The task is to set the thickness of a film with (10-10) faces so that the mean nearest-neighbour distance of Ti (P6/mmm) is 2.616 Å, give or take 0.003 Å. We use SevenNet-l3i5 calculations in SevenNet 0.13.0. The runs are limited to 6.6, 10.6, 14.5 and 18.5 Å.

We begin with a run at 14.5 Å. It gives 2.643 Å. The result is too high. One run is not enough to show the direction. So we also run at 18.5 Å, which gives 2.656 Å.

The last step went the wrong way. So the next run is at 10.6 Å, on the other side. It gives 2.617 Å. This is within the tolerance of the target, so the search ends.